**Finding a crystal with a wanted Debye temperature among crystals that contain sulfur**

Among 14 crystals that contain sulfur, one with a Debye temperature of 186 K, within 5 K, is sought. Candidates are calculated one at a time with PBEsol in the unnamed plane-wave code. The known mean atomic masses of the candidates are listed below.

\begin{tabular}{lrr}
\hline
candidate & structure & mean atomic mass (u) \\
\hline
ZnCuS2 & P-4m2 & 48.3 \\
Cu3AsSeS3 & R3m & 55.1 \\
RbInS2 & I4/mcm & 66.1 \\
InS & Pnnm & 73.4 \\
Sn3PbSeS3 & Immm & 92.3 \\
GeSn2Se2S & P3m1 & 83.3 \\
Sn3PbSe2S2 & P4/mmm & 98.2 \\
Cd5Se4S & R3m & 91.0 \\
Mn2ZnS3 & Immm & 45.2 \\
GaInS3 & R32 & 56.1 \\
TaCu3SeS3 & R3m & 68.3 \\
InAgSeS & P3m1 & 83.4 \\
Na2LiTaSe3S & Cm & 62.9 \\
In2TeS & Pmn2\_1 & 97.3 \\
\hline
\end{tabular}

For crystals that contain sulfur, earlier results show that the Debye temperature is mostly lower when the mean atomic mass is higher, so the next candidate is chosen with that in mind.

The search starts with InAgSeS, which gives 199 K. Since the value is too high, Cd5Se4S follows, with its higher mean atomic mass of 91.0 u. The result is 189 K. This crystal is the one that was looked for, so the search ends here.